Which pressure brings the band gap of BaSn2PbO6 (Pmm2) to 2.931 eV, give or take 0.070 eV? Runs with HSE06@PBE in GPAW settle it. The structures themselves come from an earlier relaxation with PBE. The available runs cover 0, 4, 8 and 16 GPa and nothing in between.

The search opens at 0 GPa, where the result is 2.219 eV. The search began at one boundary of the settings, where the value proved too low. Moving to the only side left, it tries 4 GPa and finds 2.624 eV. Drawing a straight line through the last two points puts the target near 7.0 GPa. The closest setting we can use is 8 GPa, and it yields 2.971 eV. This lies close enough to the target to end the search.